For Sn2SeS (Pmm2), the biaxial strain in the (001) plane is sought at which its strain normal to the plane comes to -1.7 %, within 0.2 %, by means of PBE calculations performed with Quantum ESPRESSO. Calculations are available only at -2, -1, +1 and +2 %, so the answer can be given only in terms of these settings.

The first run, at -1 %, gives 0.9 %. It is established that a crystal that is stretched in a plane usually gets thinner across it. As the value found up to this point is too high, the search continued at +1 %, where the calculation gave -0.8 %. Drawing a straight line through the two most recent runs places the target at roughly +2.1 %, so the next run is made at the nearest available setting, +2 %, and gives -1.6 %. This falls within the tolerance around the target of -1.7 %, so the search closes after three runs.